Search among 9 crystals of space group P-43m for one with a minimum direct gap of 1.77 eV, with a tolerance of 0.10 eV. The minimum direct gap of each candidate is calculated in turn, with PBEsol in ABINIT 10.8.3. From earlier runs, the volume per atom of each candidate is as follows.

| candidate | volume per atom (Å³) |
|---|---|
| AlB3N4 | 6.96 |
| Zr3HfSe8 | 23.15 |
| Zr4CoIr3Sb4 | 20.16 |
| Mg4TeSe3 | 27.87 |
| Ga3AlAs4 | 22.73 |
| Ti4CoIr3Sb4 | 18.39 |
| LiAlH4 | 10.76 |
| Hf4CoIr3Sb4 | 19.90 |
| Zr3TiS8 | 19.53 |

Within crystals of space group P-43m, earlier results mostly pair a larger volume per atom with a smaller minimum direct gap. The selection follows this.

1. Ga3AlAs4 is calculated first and gives 0.73 eV.
2. Below target, so the next pick is Ti4CoIr3Sb4, whose volume per atom, 18.39 Å³, is smaller. Result: 0.88 eV.
3. With the value too low, LiAlH4 comes next for its smaller volume per atom of 10.76 Å³, and it gives 5.07 eV.

Search closed without a result. The target was 1.77 eV, and from the completed runs and the search rule the volume per atom needed falls between 10.76 Å³ and 18.39 Å³. For the candidates still untried, every volume per atom lies outside that range. Ti4CoIr3Sb4's result of 0.88 eV came closest.